## Choosing the biaxial strain in the (110) plane for SiO2 (I-42d) to reach a set band gap

The question here is at which biaxial strain in the (110) plane the band gap of SiO2 (I-42d) reaches 10.010 eV, within 0.020 eV. We answer it with evGW@r2SCAN calculations in VASP. The geometries were taken from an earlier relaxation with HSE06. The calculations are restricted to the following settings: 0, +1.5, +3 and +4.5 %.

At 0 %, the starting point, the result is 10.144 eV. Since the value from the first run is too high and that run already used the end of the range, every remaining candidate lies on one side. The next candidate, +3 %, gives 9.856 eV. Based on a linear estimate through the last two runs, the target should lie at about +1.4 %. At +1.5 %, the nearest available setting, the result is 10.019 eV. The result is close enough to the target of 10.010 eV, and the search stops after three runs.

The runs are gathered below in the order they were performed.

| strain (%) | band gap (eV) |
|---|---|
| 0 | 10.144 |
| 3 | 9.856 |
| 1.5 | 10.019 |